Here I try to find, out of 15 crystals of two elements, one whose mean nearest-neighbour distance is 2.37 Å within 0.07 Å. Each candidate is calculated separately with r2SCAN+D3(BJ) in VASP. Each candidate's mean atomic mass is known beforehand and appears below.

| candidate | structure | mean atomic mass (u) |
|---|---|---|
| MgTe | wurtzite | 75.95 |
| GeS2 | P6_3/mmc | 45.58 |
| TeBr4 | I4_1/amd | 89.44 |
| Ag2O3 | Pn-3m | 52.75 |
| MgAg3 | Cu3Au type | 86.98 |
| SiC | Imm2 | 20.05 |
| CuTe | Pmmn | 95.57 |
| SrTe | rock salt | 107.61 |
| BS | R-3m | 21.44 |
| H2O | P4_2nm | 6.00 |
| SiO2 | P3_121 | 20.03 |
| GdN | rock salt | 85.63 |
| RbBi2 | cubic Laves | 167.81 |
| ZrSe3 | P2_1/m | 82.03 |
| HfCl4 | P2/c | 64.06 |

In earlier results for crystals of two elements, the mean nearest-neighbour distance mostly rises with the mean atomic mass, so a higher mean atomic mass points to a larger mean nearest-neighbour distance. I picked candidates on that basis. For BS, the first candidate, I get 1.82 Å. To bring the value up, I pick Ag2O3, with a higher mean atomic mass (52.75 u), and get 2.17 Å. From a straight line through the last two points, the target should lie at a mean atomic mass of about 70.64 u. Among the remaining crystals, MgTe at 75.95 u is closest. It gives 2.78 Å. A linear estimate from the last two results points to a mean atomic mass near 60.36 u. The closest remaining candidate is HfCl4, at 64.06 u, which gives 2.37 Å. This is the crystal I was looking for.